The search covers 14 crystals that contain magnesium and looks for a band gap of 3.42 eV within 0.20 eV. Each candidate is calculated in turn with r2SCAN in VASP 6.6.1. Crystal structures come from a prior relaxation with PBEsol. The mean atomic mass is available for all candidates beforehand:

| candidate | structure | mean atomic mass (u) |
|---|---|---|
| Mg4ZnCdO6 | P2/m | 30.9 |
| LaMg2PO2 | I4/mmm | 41.7 |
| Mg3Se2S | Cmc2_1 | 43.8 |
| MgSiO3 | R32 | 20.1 |
| Mg3CdO4 | Cm | 31.2 |
| MgZnF4 | Cmmm | 27.6 |
| MgZnAl3GaO8 | R3m | 26.3 |
| MgZnTe2 | Cm | 86.2 |
| MgTaNbO6 | P-42_1m | 43.8 |
| MgTa2O6 | P4_2/mnm | 53.6 |
| CaMg2BiAs | P3m1 | 74.5 |
| MgCd3O4 | P3m1 | 53.2 |
| MgPbS2 | P4/mmm | 73.9 |
| Na2Mg2CS | P4mm | 23.1 |

For crystals that contain magnesium, the band gap is mostly smaller where the mean atomic mass is higher, according to earlier results. The next candidate is chosen on this basis. The first candidate is MgSiO3, with a band gap of 5.95 eV. The result lies above the target, so the search moves to a higher mean atomic mass. Mg3Se2S, at 43.8 u, gives 3.55 eV. This crystal is the one sought, and the search ends.